**Finding the pressure that gives InTe (rock salt) a target volume per atom**

For InTe (rock salt), the pressure is sought at which the volume per atom comes to 26.93 Å³ (within 0.20 Å³). Calculations with PW91 in Quantum ESPRESSO 7.5 were used for this. Calculations can be carried out at 0, 2, 4, 6 and 8 GPa only.

The first run, at 6 GPa, gives 27.64 Å³. The value so far is too high. Since pressure lowers the volume per atom, the next run uses 8 GPa, which gives 26.90 Å³. This falls within the tolerance, so the search is complete after two runs. If the runs are interpolated, exactly 26.93 Å³ corresponds to about 7.92 GPa.